Adjusting the biaxial strain in the (001) plane to set the minimum direct gap of Al2O3 (C2/m)

For Al2O3 (C2/m), we search for the biaxial strain in the (001) plane that brings the minimum direct gap to 4.58 eV within 0.03 eV. Each run is a PBE calculation in CP2K. The choice is limited to -1.6, -0.8, 0, +0.8 and +1.6 %. Runs at other settings are not possible.

A first run at 0 % yields 4.71 eV. Since the result is too high and the direction is not yet known, a second run follows at +0.8 %, giving 4.57 eV. This meets the target of 4.58 eV within the tolerance, so no further runs are needed. If we interpolate between the runs, the setting for exactly 4.58 eV comes out at about +0.743 %.